At which pressure does the lattice parameter a of EuPd2Ge2 (P4/nmm) reach 4.19 Å, within 0.01 Å? This is answered by calculations with PBE in VASP 6.6.1. We can perform runs at 0, 4, 8 and 12 GPa, but at no other settings.

We begin at 4 GPa, which yields 4.30 Å. The present result is too high, and pressure usually shortens the lattice parameters. This points to 8 GPa as the next setting. There the value comes out at 4.24 Å.

From the last two results a linear estimate of 11.3 GPa follows. The nearest available setting to this is 12 GPa, which gives 4.19 Å. That is within the tolerance, and no further run is needed.